Among 13 films with (11-20) faces that contain bromine, one with a minimum direct gap of 1.09 eV, to within 0.10 eV, is sought. Each candidate is calculated in turn with PBEsol in GPAW 26.7.0.

The following values of mean nearest-neighbour distance come from earlier calculations on the candidates.

| candidate | crystal structure | film | mean nearest-neighbour distance (Å) |
|---|---|---|---|
| NaAgBrCl(11-20) | R3m | 4.1 Å | 2.619 |
| Cs2BrCl(11-20) | R-3m | 5.0 Å | 3.285 |
| Hg2PBr(11-20) | R3m | 4.3 Å | 2.480 |
| Tl2BrCl(11-20) | R-3m | 4.5 Å | 2.936 |
| CuAgBr2(11-20) | R3m | 4.1 Å | 2.406 |
| Cd2AsBr(11-20) | P3m1 | 6.7 Å | 2.579 |
| TlSbPBr(11-20) | R3m | 7.9 Å | 2.716 |
| Ca2BrN(11-20) | R-3m | 5.5 Å | 2.457 |
| Tl3IBr2(11-20) | P-6m2 | 4.5 Å | 3.083 |
| CsBiBrF5(11-20) | – | 8 Å, Br at the surface | 2.220 |
| Cs2NaBr3(11-20) | P-3m1 | 9.5 Å | 3.191 |
| CuAgBrCl(11-20) | P3m1 | 4.0 Å | 2.299 |
| CaCdAsBr(11-20) | P-6m2 | 9.6 Å | 2.686 |

The choice among films with (11-20) faces that contain bromine is guided by earlier results. Within films with (11-20) faces that contain bromine, a larger mean nearest-neighbour distance mostly comes with a larger minimum direct gap.

A first calculation for Ca2BrN(11-20) yields 0.69 eV. The result falls short of the target. Cd2AsBr(11-20), whose mean nearest-neighbour distance is larger at 2.579 Å, follows and gives 1.11 eV. This crystal meets the target of 1.09 eV, so the search stops here.